Task: find the biaxial strain in the (001) plane at which the in-plane stress of WSe3 (P-42_1m) reaches 0.289 GPa within 0.030 GPa, using PBE+D3(BJ) calculations in VASP. Runs are possible only at -1.6, -0.8, +0.8 and +1.6 %.

A first run at -0.8 % yields -0.171 GPa. So far the value is too low, and more stretching needs more tensile stress. This points to +0.8 %, giving 0.143 GPa. A straight line through the last two runs reaches the target near +1.54 %. The nearest available setting, +1.6 %, gives 0.279 GPa. The target of 0.289 GPa is met within the tolerance, and the search stops here.